## Which biaxial strain in its plane gives ZrS2 (single layer) the wanted maximum zone-centre phonon frequency without LO shift

At which biaxial strain in its plane does the maximum zone-centre phonon frequency without LO shift of ZrS2 (single layer) reach 346 cm⁻¹, within 2 cm⁻¹? We answer this with PBE calculations in CP2K 2026.2. The search is limited to the settings -2, -1, 0, +1 and +2 %.

Starting at -2 %, the calculation gives 352 cm⁻¹. An extreme setting gives the first value, and that value is too high. The search therefore continues on the one remaining side with 0 %, which returns 337 cm⁻¹.

A linear estimate from the last two runs puts the target near -1.2 %. We run at -1 %, the closest available setting, and obtain 345 cm⁻¹. With the result inside the tolerance around the target of 346 cm⁻¹, the search finishes after three runs.

The table below lists all runs described above in the order in which they were made.

| strain (%) | max. phonon at Γ, no LO shift (cm⁻¹) |
|---|---|
| -2 | 352 |
| 0 | 337 |
| -1 | 345 |